Which of the crystals that contain oxygen has the wanted band gap

From 11 crystals that contain oxygen, find one with a band gap of 4.42 eV, to within 0.20 eV. Candidates are calculated singly with PBE in CP2K 2026.2.

For each candidate, earlier calculations provide the mean nearest-neighbour distance:

| candidate | structure | mean nearest-neighbour distance (Å) |
|---|---|---|
| WSbO5 | Pnma | 1.9084 |
| Lu2YScO6 | R32 | 2.0923 |
| NbO2 | I4_1/amd | 2.0202 |
| BaCaFe2O6 | P4/mmm | 2.0832 |
| KSrNb2O6 | P4/mmm | 2.1934 |
| TiGeO4 | P6_3 | 1.7699 |
| MgSiO3 | C2/c | 1.7129 |
| Ba3SiO | Pm-3m | 2.9424 |
| CdAl2O4 | spinel | 1.9871 |
| Y2AlInO6 | R3 | 2.0425 |
| ScNbO4 | I-4m2 | 2.0085 |

Earlier results for crystals that contain oxygen show that those with a larger mean nearest-neighbour distance mostly have a smaller band gap. This guides the choice of the next candidate.

1. The first candidate is NbO2, with a band gap of 0.00 eV.
2. Since the value is too low, the search moves to a smaller mean nearest-neighbour distance. The choice is MgSiO3 (1.7129 Å), which gives 4.54 eV.

Here the crystal meets the target of 4.42 eV, and no further candidates need checking.